A wanted effective hole mass among crystals of space group P31m: search notes

Target: an effective hole mass of 0.38 mₑ (tolerance 0.06 mₑ) among 12 crystals of space group P31m. I run PBE in GPAW 26.7.0 on one candidate after another.

Earlier calculations give the following minimum direct gap for the candidates:

```
candidate      minimum direct gap (eV)
Si5GeC6                          2.382
Na2SO                            1.552
Mg5ZnO6                          2.953
Zr2HfSi3C6                       0.945
MgZn5O6                          1.140
Mg2Zn3SnSe3S3                    1.183
Zn6Te3SeS2                       0.349
Mg3Cd3Te2SeS3                    1.033
Al6As5P                          1.774
Cd6Te2SeS3                       0.311
Cs4Cu6Te5                        1.987
Pb6Te3SeS2                       1.050
```

My choice follows earlier results for crystals of space group P31m, in which a larger minimum direct gap mostly came with a larger effective hole mass. The first crystal I calculate is Na2SO, with an effective hole mass of 2.88 mₑ. Too high. I switch to a smaller minimum direct gap, choosing Cd6Te2SeS3 at 0.311 eV: 0.17 mₑ. Drawing a straight line through the last two points, I expect the target near a minimum direct gap of 0.407 eV. I take Zn6Te3SeS2 (0.349 eV) and get 0.22 mₑ. The result is too low. Next is Zr2HfSi3C6, with a minimum direct gap of 0.945 eV, which is larger. It gives 0.38 mₑ. It matches 0.38 mₑ within the tolerance, so this is the crystal I wanted.